The search covers 10 crystals of space group I-4. The goal is a volume per atom of 14.74 Å³, within 0.50 Å³. Each candidate is calculated in turn with LAK in VASP. The mean atomic mass of each candidate is listed below. These values are already known.

```
candidate,mean atomic mass (u)
BeTeO4,33.43
SiGeO4,27.45
Cd2SnPbP4,84.33
WMoPb2O8,68.52
Sr2WTeO8,51.22
BeSO4,17.51
BeSeO4,25.33
Ba2WTeO8,59.51
ZnAlGaSe4,68.28
SnSiO4,35.13
```

Among crystals of space group I-4, those with a higher mean atomic mass mostly have a larger volume per atom. Earlier results show this. The search uses it.

First comes ZnAlGaSe4, with a volume per atom of 25.24 Å³. Since this exceeds the target, the search moves to a lower mean atomic mass. BeSeO4 has 25.33 u and gives 12.85 Å³. A linear estimate from the last two results gives a mean atomic mass of about 31.88 u. The nearest remaining candidate is BeTeO4, with 33.43 u. Its result is 14.88 Å³. This is the crystal sought. The search took three runs.